## Which of the crystals that contain cadmium reaches the wanted maximum zone-centre phonon frequency without LO shift

The aim is to find, among 16 crystals that contain cadmium, a crystal whose maximum zone-centre phonon frequency without LO shift is 126.0 cm⁻¹ to within 20.0 cm⁻¹. The maximum zone-centre phonon frequency without LO shift was computed with MACE-MPA-0 in MACE 0.3.16, one candidate at a time.

From earlier calculations, the volume per atom of each candidate is known. We list these values here.

| candidate | volume per atom (Å³) |
|---|---|
| Cd3Hg3Te5S (Pmmm) | 28.2 |
| Cd2Sn4Se3S3 (P2/m) | 25.1 |
| InCd2PO2 (I4/mmm) | 17.8 |
| Mg4ZnCdAs4 (Pm) | 21.8 |
| CdPb2Te3 (P-3m1) | 33.0 |
| ZnGaIn3CdO8 (R3m) | 13.2 |
| Mg2Cd2SO3 (P4/mmm) | 14.0 |
| CdCu3Sn2O8 (Imm2) | 12.7 |
| Cd2MoC2 (Imm2) | 18.7 |
| CdSnS3 (R-3) | 22.7 |
| CaZnCdS3 (P3m1) | 25.9 |
| Zn6Cd2Se3S5 (P3m1) | 22.9 |
| MgCdO2 (Pmmn) | 11.7 |
| NaCdAgSiS4 (I-4) | 24.0 |
| CdNiO2 (Fd-3m) | 11.4 |
| Mg2ZnCdTe4 (Cm) | 34.0 |

For crystals that contain cadmium, earlier results indicate that the maximum zone-centre phonon frequency without LO shift is mostly lower where the volume per atom is larger. The choice of candidates follows this trend.

The search begins with Cd2Sn4Se3S3. Its maximum zone-centre phonon frequency without LO shift is 193.3 cm⁻¹. This is too high, so the next candidate should have a larger volume per atom. We chose Cd3Hg3Te5S, with a volume per atom of 28.2 Å³, which gives 149.8 cm⁻¹. This is above the target, so we turned to CdPb2Te3, whose volume per atom of 33.0 Å³ is larger. Its result is 125.3 cm⁻¹. This crystal satisfies the target of 126.0 cm⁻¹, which ends the search.